We search 13 crystals of space group R-3m for a density of 4.26 g/cm³, with a tolerance of 0.20 g/cm³. Candidates are calculated one by one using r2SCAN in VASP.

The following table gives the known mean atomic mass for each candidate.

| candidate | mean atomic mass (u) |
|---|---|
| Nb7Co6 | 77.2 |
| Ti2SiN | 34.5 |
| ScAlGeO | 40.1 |
| Ti5CN4 | 30.7 |
| SrP2C | 40.4 |
| RbTe2Se6 | 90.5 |
| AgAuBr2 | 116.2 |
| LiMoS2 | 41.8 |
| TaPd | 143.7 |
| NaMoO2 | 37.7 |
| MgHf | 101.4 |
| AlCuSe2 | 62.1 |
| Ca2NCl | 32.4 |

For crystals of space group R-3m, earlier results link a higher mean atomic mass to a higher density in most cases. The choice of candidates follows this rule.

For LiMoS2, the first candidate, the calculation gives 4.50 g/cm³.

The value is too high. ScAlGeO, with a lower mean atomic mass of 40.1 u, comes next and gives 4.11 g/cm³.

The search ends with this crystal, which meets the target after two runs.